### A search through crystals of space group F-43m for a specific band gap

The question is which of 10 crystals of space group F-43m has a band gap of 1.50 eV, within 0.06 eV. The band gap is calculated with PBE in SIESTA, one candidate at a time.

Previous calculations have already provided the mean nearest-neighbour distance of all candidates, as shown here:

\begin{tabular}{lr}
\hline
candidate & mean nearest-neighbour distance (Å) \\
\hline
MnCoNiSn & 2.627 \\
BaMgFeH6 & 1.827 \\
BaCaFeH6 & 1.853 \\
TaTeS & 2.600 \\
AlNiWMo & 2.659 \\
TaMnAlRu & 2.644 \\
HfTiO4 & 1.840 \\
NaIO4 & 2.114 \\
ZrHfMo4 & 2.843 \\
BaSrFeH6 & 1.872 \\
\hline
\end{tabular}

Looking at earlier results for crystals of space group F-43m, the ones with a larger mean nearest-neighbour distance mostly show a smaller band gap, so the mean nearest-neighbour distance serves as a guide in the choice.

1. I started with AlNiWMo, which gives 0.00 eV.
2. To bring the value up, the next candidate needs a smaller mean nearest-neighbour distance. That is NaIO4, with 2.114 Å, which gives 1.54 eV.

So this crystal is the one, found after two runs.